Maximum zone-centre phonon frequency without LO shift of Mg3ZnO4 (P4/mmm) as a function of pressure, and where it meets the target

We want to know at which pressure the maximum zone-centre phonon frequency without LO shift of Mg3ZnO4 (P4/mmm) comes to 688.05 cm⁻¹, give or take 2.00 cm⁻¹. The calculations were done with rigid-ion Morse in LAMMPS. Keep in mind that we can run it at 0, 2.5, 5 and 10 GPa, and at no other setting.

The first setting tried was 0 GPa, and it gave 668.19 cm⁻¹. Next comes 2.5 GPa, with a result of 677.84 cm⁻¹. The reason for this choice is that the first run, at an end of the available settings, gave a value that was too low, which leaves only one side open. Drawing a straight line through the last two results puts the target at roughly 5.1 GPa. The closest setting I could use was 5 GPa, and it gave 687.02 cm⁻¹. This result is close enough to 688.05 cm⁻¹, so no further runs are needed. The search took three runs in total.